The aim is to find, among 13 crystals that contain nickel, a crystal whose volume per atom is 19.3 Å³ to within 0.2 Å³. Candidates were calculated one after another using PBEsol in VASP.

Each candidate is listed below together with its known mean atomic mass.

| candidate | structure | mean atomic mass (u) |
|---|---|---|
| TiCo2NiSi2 | P2_1/c | 46.77 |
| FeNi2Se4 | spinel | 69.87 |
| ZrTiNi2 | Pm | 64.12 |
| Hf3TiNi4Si4 | P-43m | 77.54 |
| FeCoNi6B4 | Amm2 | 42.51 |
| Ni7PtSiGe7 | Cm | 71.40 |
| CoNi2Ir3Si3 | P3m1 | 93.03 |
| HfVNi4Pd2Ge4 | I4mm | 80.63 |
| NiAs2 | Pa-3 | 69.51 |
| Al6NiCu2Ru3 | Cmmm | 54.24 |
| NiBi | rock salt | 133.84 |
| Al2CoNi2 | Imm2 | 46.06 |
| Mn2CoNiGe2 | P-6m2 | 62.13 |

For crystals that contain nickel, earlier results indicate that the volume per atom is mostly larger where the mean atomic mass is higher. The choice of candidates follows this tendency.

Starting with CoNi2Ir3Si3, the result is 13.5 Å³.

As the result falls short of the target, the search moves to a higher mean atomic mass. The next candidate, NiBi (133.84 u), yields 19.3 Å³.

This crystal meets the target within the tolerance and is the one sought.